This brief looks for the biaxial strain in the (0001) plane at which AlInO3 (R3m) has a strain normal to the plane of −0.87 %, to within 0.20 %. The calculations use PBEsol and are run with ABINIT 10.8.3. For reference, the available settings are -2.4, -1.2, +1.2 and +2.4 %, and no others.

At +2.4 %, the first calculation yields −1.98 %.
The value so far is too low. Since a crystal that is stretched in a plane usually gets thinner across it, the next run moves to +1.2 %, which gives −0.98 %.
The result meets the target within the tolerance, which ends the search after two runs.